Target: a volume per atom of 29.10 Å³ (tolerance 0.07 Å³) for InTe (rock salt), to be reached by adjusting the biaxial strain in the (001) plane. Method PBEsol, code CP2K. The available settings are -3.6, -2.4, -1.2 and 0 %, and runs at any other setting are not possible.

Starting at 0 % gives 29.63 Å³.

The result so far is too high, and stretching a crystal usually gives it more volume. This points to -2.4 %. Result: 28.67 Å³.

From the last two runs, a linear estimate gives roughly -1.3 %. The closest setting that can be used is -1.2 %. It yields 29.13 Å³.

That meets the target of 29.10 Å³. Search complete.